**Films that contain niobium: selection of a crystal with a given surface energy**

Among 11 films that contain niobium, a crystal with a surface energy of 0.614 J/m² ± 0.100 J/m² is sought. Candidates are calculated one after another using VASP at the PBEsol level. The mean nearest-neighbour distance of each candidate is known from earlier calculations and is listed below.

| candidate | crystal structure | film | mean nearest-neighbour distance (Å) |
|---|---|---|---|
| TaNb2CN2(001) | Immm | 14.0 Å | 2.14 |
| ScNbSi2(100) | Pmn2_1 | 7.3 Å | 2.50 |
| NbWSi4(001) | I4_1/amd | 8.0 Å | 2.53 |
| NbNO(100) | I4_1md | 3.9 Å | 1.92 |
| Ta2NbN3(010) | Amm2 | 8.8 Å | 2.14 |
| Ta5Nb(100) | P2/m | 8.5 Å | 2.69 |
| TaNbN2(11-20) | P-6m2 | 7.3 Å | 2.13 |
| Nb2O5(100) | C2/m | 6.4 Å | 1.87 |
| NbSiC2(11-20) | P6_3mc | 6.4 Å | 1.88 |
| TaNb2C3(001) | I4/mmm | 6.7 Å | 2.15 |
| NbAlO4(100) | C2/m | 5.8 Å | 1.84 |

Earlier results for films that contain niobium show that those with a larger mean nearest-neighbour distance mostly have a higher surface energy. This is used to guide the choice of candidates.

Ta5Nb(100) was calculated first and yielded 2.923 J/m².

Since the value was above the target, NbNO(100) was tried next, with a smaller mean nearest-neighbour distance of 1.92 Å. The result was 0.616 J/m².

This crystal reproduces 0.614 J/m² within the tolerance and is therefore the one that was looked for.